Tuning the share of Si replaced by Ge to reach a chosen density for TiNiSi (half-Heusler)

Using PBEsol in VASP, we searched for the share of Si replaced by Ge at which the density of TiNiSi (half-Heusler) equalled 5.32 g/cm³ within 0.07 g/cm³. Calculations were limited to the settings 0, 25, 50, 75 and 100 %.

A first run was made at 75 %. It gave 6.45 g/cm³. The value was too high. Since one run could not tell us the direction, we tried 100 % next and obtained 6.81 g/cm³.

The last step went the wrong way, so the next run was made on the other side, at 25 %. It gave 5.71 g/cm³. The last step went the right way but not far enough, so the next run was made further on, at 0 %. It gave 5.33 g/cm³. The result was close enough to 5.32 g/cm³, within the tolerance, and the search stopped here.